### Target Young's modulus: a search through crystals of space group C2/m that contain molybdenum

Aim of this series: pick out, from 10 crystals of space group C2/m that contain molybdenum, a crystal with a Young's modulus of 134.6 GPa within 10.0 GPa, calculating one candidate at a time with PBE in the unnamed plane-wave code.

Known from previous calculations, the formation energy of the candidates was as follows.

| candidate | formation energy (eV/atom) |
|---|---|
| TiAl6Mo | -0.37 |
| Nb2V2WMo | -0.06 |
| W2MoSi6 | -0.39 |
| Na3WMo2O6 | -1.60 |
| HfTiMo2C4 | -0.49 |
| NbMo3N4 | -0.54 |
| Hf2V2WMo | -0.13 |
| Zr2NbMoC4 | -0.63 |
| Zr2V2WMo | -0.10 |
| Ti2V2WMo | -0.01 |

Among crystals of space group C2/m that contain molybdenum, a higher formation energy had mostly gone with a lower Young's modulus in earlier results. The search was steered by this. The first crystal calculated was Hf2V2WMo, with a result of 148.7 GPa. To bring the value down toward the target, a higher formation energy was tried: Zr2V2WMo, at -0.10 eV/atom, which gave 134.7 GPa. Its result lay within the tolerance, so this was the crystal looked for. The search ended after two runs.